The search concerns which of 12 crystals that contain gold has an entropy at 298 K of 38.90 J/(K·mol of atoms) to within 0.50 J/(K·mol of atoms). Candidates are evaluated one by one using PET-OMAD-S in UPET 0.3.1. Values of the mean nearest-neighbour distance from earlier calculations are given below for all candidates.

| candidate | structure | mean nearest-neighbour distance (Å) |
|---|---|---|
| AuPd | P4/mmm | 2.79 |
| LiAu3 | Cu3Au type | 2.82 |
| Ta3Au | Pm-3n | 2.66 |
| YInAu2 | Heusler | 2.98 |
| Au2Sn | I4/mmm | 2.85 |
| YAu2Sn | Heusler | 3.00 |
| Y2AgAu | Heusler | 3.08 |
| AuPt | P4/mmm | 2.81 |
| NaAu2 | cubic Laves | 2.91 |
| Y3CuAu2 | P-3m1 | 2.99 |
| Ta3Au | Fm-3m | 2.82 |
| Zr3Au | Pm-3n | 2.80 |

Among crystals that contain gold, a higher entropy at 298 K has mostly been found together with a larger mean nearest-neighbour distance in earlier work. The selection is guided accordingly. A value of 44.51 J/(K·mol of atoms) is obtained for NaAu2, the first candidate. Since this result is too high, a crystal with a smaller mean nearest-neighbour distance is selected next: Zr3Au, with 2.80 Å, which gives 39.25 J/(K·mol of atoms). With this value, the target of 38.90 J/(K·mol of atoms) is reached, and this crystal was taken as the answer after two runs.